**Which of the crystals of space group Cm has the wanted minimum direct gap**

To find which of 11 crystals of space group Cm comes within 0.1 eV of a minimum direct gap of 1.4 eV, I ran PBE in CP2K for one candidate at a time. Earlier calculations already give the volume per atom of every candidate. They are listed below.

```
candidate   volume per atom (Å³)
AlGa2P3                   21.005
AlGa3In2P6                22.727
Y2VGaO7                   14.856
LuScAlGaO6                11.542
La2SiGeO7                 15.696
YGaN2                     14.469
Sc2SiGeO7                 12.294
YScGa4N6                  13.232
Cd2SeS                    28.085
Ge2SnTe3                  30.991
Y2SiGeO7                  13.880
```

Earlier results for crystals of space group Cm point to a rule that holds for most of them: a larger volume per atom goes with a smaller minimum direct gap. The candidates were picked on that basis.

The search begins with La2SiGeO7, whose minimum direct gap is 4.2 eV.

The value is too high, so a larger volume per atom is needed. Cd2SeS, at 28.085 Å³, gives 0.7 eV.

Since the value is too low, the next choice is AlGa3In2P6, whose volume per atom is smaller at 22.727 Å³. The result is 1.0 eV.

The value is too low, so a smaller volume per atom is needed. AlGa2P3, at 21.005 Å³, gives 1.4 eV.

That meets the target of 1.4 eV, and the search stops after four runs.